For HfSn3O8 (C222), the aim is to find the biaxial strain in the (001) plane at which the volume per atom comes to 13.93 Å³, within 0.01 Å³, using SevenNet-0+D3(BJ) calculations in SevenNet. Within this work, runs are possible at -2.25, -1.5, -0.75 and 0 % and at no other settings.

A first run is made at 0 % and gives 14.01 Å³. It is known that stretching a crystal usually gives it more volume. With the present value too high, the next run therefore uses -1.5 %, which yields 13.85 Å³. From a straight line through the last two points, about -0.75 % should reach the target. Running at the nearest setting, -0.75 %, gives 13.93 Å³. The tolerance is satisfied at this point, which concludes the search.